Setting the density of CoPd2RuSi8 (P4mm) by adjusting the biaxial strain in the (001) plane

The aim is to find the biaxial strain in the (001) plane giving CoPd2RuSi8 (P4mm) a density of 5.582 g/cm³, accurate to 0.008 g/cm³. Each run is a PBEsol calculation in VASP. Only the settings -3, -1.5, 0, +1.5 and +3 % are available for runs.

Starting at 0 %, the result is 5.651 g/cm³.
As stretching a crystal usually lowers its density, and the result so far is too high, +3 % is tried next. It yields 5.579 g/cm³.
The target is reached at +3 %, with a value of 5.579 g/cm³. The search took two runs.